The aim was to find which of 9 crystals of space group Pc had a band gap of 1.221 eV, within 0.200 eV. The band gap was calculated with PBE in VASP, one candidate at a time.

Each candidate was listed with its mean atomic mass, which was known beforehand.

```
candidate,mean atomic mass (u)
MgZnSi2N4,25.24
HfZn2SnN4,60.50
AlGaGeO5,31.17
Na2ZnSiO4,25.43
NaLiAl2O4,18.49
SiGeO4,27.45
TaNbAsP,94.94
Ta2PBrN2,83.47
ZrWSe4,98.49
```

In earlier results for crystals of space group Pc, those with a higher mean atomic mass had mostly shown a smaller band gap. The candidates were selected on this basis.

First, MgZnSi2N4 was calculated, giving 3.366 eV. The value lay above the target. HfZn2SnN4, with a higher mean atomic mass of 60.50 u, was calculated next and gave 1.204 eV. The search ended with HfZn2SnN4, whose result of 1.204 eV met the target. In total, two runs were made.